Which of 10 crystals that contain selenium has a band gap of 6.2 eV, within 0.1 eV? The band gap is calculated with Hartree-Fock in VASP 6.6.1, one candidate at a time. Before the calculations, each structure was relaxed with HSE06+D3.

Already known for every candidate is its mean atomic mass, given here.

```
candidate        mean atomic mass (u)
Sb2TeSe2 (R3m)                 105.81
HfSe2 (R-3m)                   112.14
WMoSe4 (Amm2)                   99.28
SeC (Pnma)                      45.49
Bi2Se2S (R-3m)                 121.59
Bi4TeSe3S2 (Cm)                126.46
InSe (P-6m2)                    96.90
WMoSe4 (Pm)                     99.28
Bi4Te3SeS2 (Cm)                136.18
Bi2TeSeS (C2/m)                131.32
```

Earlier results for crystals that contain selenium show that those with a higher mean atomic mass mostly have a smaller band gap. This guides the choice. A first calculation, for InSe, returns 6.9 eV. With the value too high, Sb2TeSe2 is tried next for its higher mean atomic mass of 105.81 u. Result: 4.6 eV. With the value too low, WMoSe4 (Amm2) is tried next for its lower mean atomic mass of 99.28 u. Result: 6.1 eV. The search ends here, after three runs: this crystal meets the target, 6.2 eV.